Finding the pressure that gives HfMoO5 (I4mm) the wanted lattice parameter c

I looked for the pressure at which HfMoO5 (I4mm) has a lattice parameter c of 9.39 Å, within 0.02 Å. The runs used PBEsol in the unnamed plane-wave code. The calculations can only be done at 0, 2.5, 5 and 7.5 GPa, so those are the values to pick from.

The starting point was 0 GPa, which gave 9.65 Å. The value so far is too high. We know that pressure usually shortens the lattice parameters. So I tried 2.5 GPa next. It gives 9.52 Å. A straight line through the two latest results hits the target near 5.0 GPa. The nearest setting is 5 GPa, and there the result was 9.38 Å. This lies within the tolerance of the target. The search took three runs.